# Locating a crystal of required density of states near the Fermi level among crystals that contain germanium

A crystal is sought among 15 crystals that contain germanium whose density of states near the Fermi level lies within 0.040 states/eV per atom of 0.983 states/eV per atom. The candidates are calculated in turn with PBEsol, run in VASP.

The volume per atom of each candidate is known from earlier calculations and is listed below.

```
candidate      structure  volume per atom (Å³)
Si2GeSnP4            I-4                 19.42
Ge3Sn5             P-43m                 30.12
Ge3Pb              P-6m2                 26.96
CoNiPd2Si2Ge2         Pm                 13.76
LaPt2GePb           Pmm2                 21.43
Si3Ge3SnC             Cm                 19.28
TiPd4Ge            P-6m2                 14.73
AuRuGe2           Pmn2_1                 16.12
Si4GeSn3            P3m1                 25.46
Ac2ZnGe          Heusler                 28.17
Re6SiGeC2         P4/mmm                 13.21
Al3Pd3PtGe            R3                 14.46
Si3Ge3SnC           Amm2                 18.40
CrGe               P2_13                 12.98
TaIr6SiGe            P-6                 14.29
```

For crystals that contain germanium, earlier results suggest that a larger volume per atom usually comes with a lower density of states near the Fermi level, so the choice follows that trend.

We start with Si3Ge3SnC (Cm), which gives 0.182 states/eV per atom.

The result is below the target. The next candidate should have a smaller volume per atom, and CrGe (volume per atom 12.98 Å³) gives 0.974 states/eV per atom.

Its result lies within the tolerance, so this is the crystal that was looked for.